Among 11 cadmium vacancies in crystals that contain selenium, one with a defect formation energy of 1.8 eV to within 0.1 eV is sought. Candidates are calculated one after another, using MACE-MPA-0+D3(BJ) in MACE. Values of outward shift of the neighbours for the candidates, as obtained in earlier calculations, are collected below.

<table>
<tr><th>candidate</th><th>crystal structure</th><th>defect</th><th>mean outward shift of neighbours (Å)</th></tr>
<tr><td>ZnCd3Te2Se2</td><td>Cmm2</td><td>Cd vacancy (site 1 of 2), cell of 31 atoms</td><td>-0.269</td></tr>
<tr><td>Zn3Cd2PbSe6</td><td>Cm</td><td>Cd vacancy (site 2 of 2), cell of 35 atoms</td><td>-0.301</td></tr>
<tr><td>Cd2TeSe</td><td>R3m</td><td>Cd vacancy (next to 1 Se and 3 Te), cell of 31 atoms</td><td>-0.317</td></tr>
<tr><td>Zn3Cd3TeSe3S2</td><td>P31m</td><td>Cd vacancy, cell of 35 atoms</td><td>-0.270</td></tr>
<tr><td>Cd3HgSeS3</td><td>P3m1</td><td>Cd vacancy (next to 4 S), cell of 31 atoms</td><td>-0.199</td></tr>
<tr><td>Cd3Se2S</td><td>Cm</td><td>Cd vacancy (site 4 of 6), cell of 35 atoms</td><td>-0.265</td></tr>
<tr><td>MgCd3Se2S2</td><td>Cmm2</td><td>Cd vacancy (site 2 of 2), cell of 31 atoms</td><td>-0.227</td></tr>
<tr><td>CsYCdSe3</td><td>Cmcm</td><td>Cd vacancy, cell of 35 atoms</td><td>-0.041</td></tr>
<tr><td>ZnCd5Se5S</td><td>Pm</td><td>Cd vacancy (site 5 of 5), cell of 23 atoms</td><td>-0.221</td></tr>
<tr><td>Cd4Hg2Se3S3</td><td>Cm</td><td>Cd vacancy (site 4 of 4), cell of 23 atoms</td><td>-0.250</td></tr>
<tr><td>Zn3CdSe2S2</td><td>P3m1</td><td>Cd vacancy, cell of 31 atoms</td><td>-0.257</td></tr>
</table>

The selection relies on a trend seen in earlier results for cadmium vacancies in crystals that contain selenium: a larger outward shift of the neighbours mostly accompanies a higher defect formation energy.

For the first candidate, the Cd vacancy in Zn3CdSe2S2, the defect formation energy comes out as 2.8 eV.

This is above the target, so a crystal with a smaller outward shift of the neighbours is taken next: the Cd vacancy in Cd2TeSe, with an outward shift of the neighbours of -0.317 Å. It gives 1.5 eV.

The last two results, taken on a straight line, reach the target at an outward shift of the neighbours of approximately -0.303 Å. The candidate closest to this value is the Cd vacancy in Zn3Cd2PbSe6 (-0.301 Å), for which the result is 1.7 eV.

This meets the target within the tolerance, and the crystal sought is thus identified.